**Screening magnesium vacancies for their defect formation energy**

The task here is to find, among 11 magnesium vacancies, a crystal whose defect formation energy is 9.36 eV within 0.30 eV. Each candidate is calculated in turn with MACE-MPA-0 in MACE. We begin from the outward shift of the neighbours of the candidates, taken from earlier calculations and given in the table that follows.

```
candidate    crystal structure                                      defect  mean outward shift of neighbours (Å)
Mg2BiSb3O12               Cmm2  Mg vacancy (site 1 of 2), cell of 35 atoms                                 0.022
Mg4SiGeO8                 Ima2  Mg vacancy (site 3 of 4), cell of 27 atoms                                 0.133
Mg3FeB8                   Cmmm  Mg vacancy (site 1 of 2), cell of 23 atoms                                 0.045
Mg3ZnO4                   R-3m  Mg vacancy (site 2 of 2), cell of 31 atoms                                 0.113
Mg2Zn2CdO5                 R3m  Mg vacancy (site 1 of 2), cell of 29 atoms                                 0.291
MgZn2SeS2                 P3m1                Mg vacancy, cell of 23 atoms                                -0.071
Mg6SbAs3                    Cm  Mg vacancy (site 1 of 6), cell of 29 atoms                                 0.066
MgTiAl2O6                P-3m1                Mg vacancy, cell of 39 atoms                                 0.173
MgZn3Te4                 P-43m                Mg vacancy, cell of 31 atoms                                -0.191
Mg2Ti3O8                P6_3mc  Mg vacancy (4-fold site), cell of 25 atoms                                 0.158
MgSi2                     R-3m                Mg vacancy, cell of 47 atoms                                -0.016
```

We know from earlier results that, within magnesium vacancies, a larger outward shift of the neighbours usually comes with a higher defect formation energy, and we let this guide the choice.

For the Mg vacancy in Mg3FeB8, the first candidate, the calculation yields 1.65 eV. Since the value is too low, we choose the Mg vacancy in MgTiAl2O6, which has a larger outward shift of the neighbours of 0.173 Å. The calculation yields 9.10 eV. This is close enough to the target of 9.36 eV, so this is the crystal we set out to find.